The aim here is to find the strain along [111] under uniaxial stress at which AlN (zinc blende) has a mean nearest-neighbour distance of 1.8984 Å to within 0.0006 Å. We address this with PET-OMat-S in UPET. Runs are available at -0.75, 0, +0.75 and +1.5 % and at no other settings.

A first run at 0 % returns 1.9060 Å.

The value so far is too high. Since stretching a crystal usually moves its atoms apart, the next run moved to −0.75 %, which gave 1.8980 Å.

This is within the tolerance of the target value, so the search ends here after two runs.